We search for the share of Se replaced by S at which the lattice parameter a of PtSeO (P3m1) equals 3.460 Å within 0.005 Å, using rVV10 in the unnamed plane-wave code. Runs can only be done at 0, 25, 50, 75 and 100 %. Nothing in between is available.

The search begins at 100 %, with a result of 3.412 Å.

Run 1 was at an end of the available range. The value was too low. The search continues on the one remaining side. Setting 50 % gives 3.460 Å.

This meets the tolerance, which ends the search after two runs.